## Tuning the band gap of H4C5 (P2_1/c) by pressure

This entry determines, by GLLB-SC calculations in GPAW, the pressure at which H4C5 (P2_1/c) attains a band gap of 4.228 eV within 0.010 eV. Before these calculations I relaxed the crystal structures with a different method, r2SCAN+D3(BJ). The available settings are limited to 0, 0.5, 1 and 1.5 GPa. No other settings can be run.

The run at 0 GPa comes first and gives 4.479 eV. The first run used a setting at one end of the available range, and its result was too high. Only the settings on one side of it are left, so I run 1 GPa next. It gives 4.299 eV. On a straight line through the last two runs the target lies at about 1.39 GPa, so I go to 1.5 GPa, the nearest setting on offer. It gives 4.226 eV. That meets the target: at 1.5 GPa the value is 4.226 eV, after three runs in all.

I list all runs described above in the order in which I made them.

```
pressure (GPa),band gap (eV)
0,4.479
1,4.299
1.5,4.226
```